Which pressure brings the density of K4PbO4 (P-1) to 3.931 g/cm³, give or take 0.008 g/cm³? The answer comes from PET-OMAD-S calculations in UPET. No values are stored for settings other than 0, 0.5, 1 and 1.5 GPa.

First, at 0 GPa: 3.810 g/cm³. So far the result is too low, and pressure raises the density. This points to 0.5 GPa as the next setting. It gives 3.869 g/cm³. Following a straight line through the last two points, the target should be reached near 1.03 GPa. At 1 GPa, the closest available setting, the result is 3.926 g/cm³. That is within the tolerance. The setting sought is 1 GPa, with 3.926 g/cm³, found after three runs.

Each run mentioned so far is given below, in order of execution.

```
pressure (GPa)  density (g/cm³)
0                         3.810
0.5                       3.869
1                         3.926
```